I have 10 crystals of two elements to choose from, and I want one with a band gap of 2.14 eV within 0.10 eV. I compute the band gap for one candidate at a time, with LDA+SOC in the unnamed plane-wave code.

Here is the mean atomic mass of every candidate, known in advance.

```
candidate	structure	mean atomic mass (u)
LiI	rock salt	66.9
Li2Se	antifluorite	31.0
HgF2	fluorite	79.5
Rb2S	antifluorite	67.7
TeO2	P2_12_12_1	53.2
MgTe	wurtzite	76.0
InAs	zinc blende	94.9
CoSb3	skutterudite	106.1
Ga2O3	corundum	37.5
Li2Te	antifluorite	47.2
```

Earlier results for crystals of two elements indicate that the band gap tends to be smaller when the mean atomic mass is higher, so I chose candidates with this in mind.

I started with Ga2O3. Its band gap comes out as 2.81 eV.

Since the result is too high, I moved to Li2Te, whose mean atomic mass is higher at 47.2 u. The result is 2.11 eV.

This crystal meets the target of 2.14 eV, and I stopped the search here.